For BaSnN3 (cubic perovskite), the pressure is sought at which the lattice parameter a comes to 4.294 Å, with a tolerance of 0.004 Å. Each run uses PBE as implemented in VASP. The available runs are restricted to the settings 0, 1.5, 3 and 6 GPa.

The initial run is made at 3 GPa and gives 4.257 Å. As the current value is too low and pressure usually shortens the lattice parameters, the search moves to 1.5 GPa. The result there is 4.275 Å.

A straight line through the last two runs reaches the target at about −0.1 GPa. The nearest available setting is 0 GPa, which gives 4.295 Å. The result agrees with the target of 4.294 Å within the tolerance, so no further run is needed.